Target: a volume per atom of 12.252 Å³ for KLaTi2O6 (Amm2), within 0.010 Å³. The setting to vary is the biaxial strain in the (001) plane. All runs use PW91 in SIESTA 5.4.2. Only -0.5, 0, +0.5 and +1 % can be used. Other settings are not available for runs.

At +0.5 %, the first calculation gives 12.321 Å³. So far the result is too high. Since stretching a crystal usually gives it more volume, the search moves to −0.5 %. That run gives 12.164 Å³.

A straight line through the last two runs reaches the target at about +0.06 %. The nearest available setting is 0 %. It gives 12.246 Å³. The target is met. The search ends here, after three runs.